Which of 9 crystals with the fluorite structure has a minimum optical phonon frequency of 328 cm⁻¹, within 30 cm⁻¹? To answer this, PBE calculations in GPAW 26.7.0 were run for one candidate at a time.

For reference, the candidates' mean nearest-neighbour distances from earlier calculations were as follows.

```
candidate  mean nearest-neighbour distance (Å)
ZrH2                                      2.08
CaF2                                      2.39
CoCu2                                     2.40
CdF2                                      2.37
CoSi2                                     2.33
LuH2                                      2.17
NiSi2                                     2.36
RuSi2                                     2.46
TiSi2                                     2.58
```

For crystals with the fluorite structure, earlier results indicated that the minimum optical phonon frequency was mostly lower when the mean nearest-neighbour distance was larger. Candidates were picked on that basis. The first calculation, for ZrH2, returned 1047 cm⁻¹. The result lay above the target. The next candidate, CaF2, had a larger mean nearest-neighbour distance (2.39 Å) and gave 231 cm⁻¹. A straight line through the last two results put the target at a mean nearest-neighbour distance of about 2.35 Å. Of the remaining candidates, NiSi2 came nearest (2.36 Å) and gave 297 cm⁻¹. The result lay below the target. The next candidate, CoSi2, had a smaller mean nearest-neighbour distance (2.33 Å) and gave 326 cm⁻¹. This was the crystal sought, and the search for 328 cm⁻¹ ended after four runs.